**Matching a set elastic constant C13 within a group of crystals that contain tantalum**

Which of 15 crystals that contain tantalum has an elastic constant C13 of 117.95 GPa, within 3.00 GPa? The elastic constant C13 is calculated for one candidate at a time, with PET-MAD-S 1.6 in UPET.

The table lists the candidates with their volume per atom. The values come from earlier calculations.

```json
[
  {"candidate": "TaNbSi2", "structure": "P4/mmm", "volume per atom (Å³)": 16.7},
  {"candidate": "TaNb2N3", "structure": "R32", "volume per atom (Å³)": 10.9},
  {"candidate": "Ta4SiC3", "structure": "P6_3/mmc", "volume per atom (Å³)": 12.3},
  {"candidate": "TiTa2Nb2Ru5", "structure": "P4/mmm", "volume per atom (Å³)": 15.6},
  {"candidate": "ScTaC2", "structure": "P6_3/mmc", "volume per atom (Å³)": 11.8},
  {"candidate": "TaW2CN2", "structure": "P-6m2", "volume per atom (Å³)": 10.5},
  {"candidate": "HfTaV4", "structure": "R-3m", "volume per atom (Å³)": 15.6},
  {"candidate": "Ta3MoC2", "structure": "P3m1", "volume per atom (Å³)": 13.5},
  {"candidate": "TaAl", "structure": "P4/mmm", "volume per atom (Å³)": 16.5},
  {"candidate": "HfTa2CN2", "structure": "P3m1", "volume per atom (Å³)": 11.2},
  {"candidate": "TaMoC2", "structure": "R3m", "volume per atom (Å³)": 13.4},
  {"candidate": "TaRuGe", "structure": "P4/nmm", "volume per atom (Å³)": 16.0},
  {"candidate": "HfTa2C3", "structure": "P-3m1", "volume per atom (Å³)": 11.5},
  {"candidate": "TaW3CN3", "structure": "P3m1", "volume per atom (Å³)": 10.4},
  {"candidate": "Ta5VC6", "structure": "P-3m1", "volume per atom (Å³)": 10.7}
]
```

Earlier results for crystals that contain tantalum show that those with a larger volume per atom mostly have a lower elastic constant C13. This trend guided the choice of candidates. The search begins with Ta3MoC2, which gives 164.80 GPa. This exceeds the target. TaRuGe is chosen next, since its volume per atom of 16.0 Å³ is larger. The result is 144.36 GPa. The result is too high. The next crystal, TaNbSi2, has a larger volume per atom of 16.7 Å³. It yields 38.74 GPa. From the last two results, a linear estimate gives a volume per atom of about 16.2 Å³. The next candidate is TaAl, with 16.5 Å³. It gives 119.66 GPa. The crystal meets the condition. The search took four runs.